## The minimum direct gap of crystals of space group P3m1 that contain arsenic: a targeted screening

The minimum direct gap of 8 crystals of space group P3m1 that contain arsenic is to be calculated with MS2 in GPAW, one candidate at a time, until one meets 0.57 eV within 0.04 eV. Before these calculations, the structures had been relaxed with r2SCAN.

Each candidate's mean atomic mass, already known, appears in the table below.

\begin{tabular}{lr}
\hline
candidate & mean atomic mass (u) \\
\hline
AlGaInAs3 & 73 \\
Al2GaAs3 & 58 \\
AlGa4InAs6 & 73 \\
AlInAsP & 62 \\
Al3GaIn2As6 & 69 \\
Al2AsP & 40 \\
AlB2As3 & 46 \\
GaB2As3 & 53 \\
\hline
\end{tabular}

Earlier results for crystals of space group P3m1 that contain arsenic show that those with a higher mean atomic mass mostly have a smaller minimum direct gap, and this guided the choice of candidates.

For the first candidate, Al3GaIn2As6, the calculation gives 0.65 eV.

The result is above the target, so AlGaInAs3, with a higher mean atomic mass of 73 u, is calculated next and gives 0.56 eV.

With 0.56 eV, AlGaInAs3 meets the target of 0.57 eV, and the search ends after two runs.